Density of crystals of space group Fd-3m: search for a target value

To find which of 13 crystals of space group Fd-3m has a density of 6.83 g/cm³ within 0.30 g/cm³, candidates are calculated singly with PBE in VASP 6.6.1. The candidates and their known mean atomic masses are:

| candidate | mean atomic mass (u) |
|---|---|
| CsW2Se6 | 108.27 |
| CsW2N6 | 64.96 |
| CsAlO2 | 47.97 |
| Ir | 192.22 |
| Y2Zr2O7 | 42.93 |
| LiPb | 107.07 |
| NiO2 | 30.23 |
| Lu2Ge2O7 | 55.20 |
| TiS2 | 37.33 |
| LiCd | 59.67 |
| Sn2Bi2O7 | 69.76 |
| SiO2 | 20.03 |
| KSbP2 | 55.70 |

Earlier results for crystals of space group Fd-3m show that those with a higher mean atomic mass mostly have a higher density. This trend guided the choice of candidates.

Y2Zr2O7 comes first and gives a density of 5.34 g/cm³.

The target lies above this value, so KSbP2, at a higher mean atomic mass of 55.70 u, is calculated next: 1.95 g/cm³.

With KSbP2, the result moves the wrong way despite the rule of thumb, so the mean atomic mass does not explain everything. The search proceeds. With the value too low, the next candidate is LiPb, with a higher mean atomic mass (107.07 u). It yields 6.90 g/cm³.

This is the crystal sought. The search took three runs.